The biaxial strain in the (10-10) plane is sought at which the mean nearest-neighbour distance of LiBr (NiAs type) reaches 2.75 Å, within 0.01 Å. This is answered by calculations with PBE in Quantum ESPRESSO. Calculations can be carried out at -3, -2, -1 and 0 %, and at no other settings.

The first run is made at -1 %. It gives 2.73 Å.

0 % is chosen next. The reason is that the current value is too low and stretching a crystal usually moves its atoms apart. The run at 0 % gives 2.75 Å.

This is within the tolerance, and the search ends.